### Target volume per atom of CuSbF4 (Cmmm): determination of the required pressure

For CuSbF4 (Cmmm), the pressure giving a volume per atom of 13.814 Å³ within 0.070 Å³ is located with PET-MAD-S 1.6 calculations in UPET 0.3.1. The settings available for runs are limited to 0, 2, 4, 6 and 8 GPa.

A first run is made at 0 GPa, giving 14.937 Å³. It is known that pressure lowers the volume per atom. With the current value too high, 2 GPa was therefore chosen next, and 14.492 Å³ was obtained. The direction was right, but the change was too small. At 4 GPa, further on, 14.109 Å³ is obtained. Linear estimation from the last two runs gives about 5.5 GPa. The run is made at 6 GPa, the closest available, with the result 13.776 Å³. This is within the tolerance, and the search ends.

The table below gives every run described above, in the sequence in which the runs were carried out.

| pressure (GPa) | volume per atom (Å³) |
|---|---|
| 0 | 14.937 |
| 2 | 14.492 |
| 4 | 14.109 |
| 6 | 13.776 |